Search among films with (010) faces for a given ionisation energy

Problem: which of 13 films with (010) faces has an ionisation energy of 5.378 eV, within 0.200 eV? The ionisation energy is calculated with PBE in GPAW, one candidate at a time. The following table lists the mean nearest-neighbour distance of each candidate, known from earlier calculations.

\begin{tabular}{lrrr}
\hline
candidate & crystal structure & film & mean nearest-neighbour distance (Å) \\
\hline
Pt2TeSe2S(010) & Cm & 3.8 Å & 2.371 \\
CaMgF4(010) & Cmmm & 7.1 Å & 2.063 \\
Al2AsP(010) & Cm & 11.9 Å & 2.390 \\
Ba3Zn2As4(010) & C2/m & 4.5 Å & 2.689 \\
In3SbAsP(010) & Cm & 8.9 Å & 2.626 \\
Ga3AlAs4(010) & Cm & 8.1 Å & 2.462 \\
Ge4SnTe4S(010) & Cm & 6.3 Å & 2.649 \\
YF3(010) & Pnma & 10.4 Å & 2.226 \\
RbAuBr3(010) & C2/m & 14.9 Å & 2.688 \\
AlGa3Bi2As2(010) & Cm & 8.6 Å & 2.559 \\
Ga5SbAs4(010) & Cm & 4.1 Å & 2.464 \\
Ga5InAs6(010) & Cm & 6.2 Å & 2.503 \\
AlIn4As5(010) & Cm & 8.6 Å & 2.583 \\
\hline
\end{tabular}

Earlier results for films with (010) faces show that those with a larger mean nearest-neighbour distance mostly have a lower ionisation energy. This guides the choice of the next candidate.

For In3SbAsP(010), the first candidate, the calculated ionisation energy is 4.882 eV. Too low, so a smaller mean nearest-neighbour distance is chosen: AlIn4As5(010), at 2.583 Å. Result: 5.001 eV. Fitting a straight line to the last two results gives a mean nearest-neighbour distance of roughly 2.447 Å. Of those left, Ga3AlAs4(010) (2.462 Å) is nearest, and its value is 5.280 eV. This is the crystal that was looked for. The search took three runs.